Calculations with PET-OMat-S in UPET 0.3.1 determine at which share of Te replaced by Se the density of IrTe2 (C2/m) reaches 9.695 g/cm³ within 0.005 g/cm³. Runs exist for 0, 16.7, 50, 83.3 and 100 % and for no other setting.

At 50 %, the first run yields 9.894 g/cm³. Too high, but with one run the direction is unknown. A second run at 83.3 % gives 9.711 g/cm³. The result moved toward the target without reaching it, so we continue to 100 %, which gives 9.685 g/cm³. Between the neighbouring settings 83.3 % and 100 % the result passes the target of 9.695 g/cm³, yet neither run is within tolerance. The nearest result is 9.685 g/cm³, from 100 %. Interpolating linearly gives about 94 % for the target.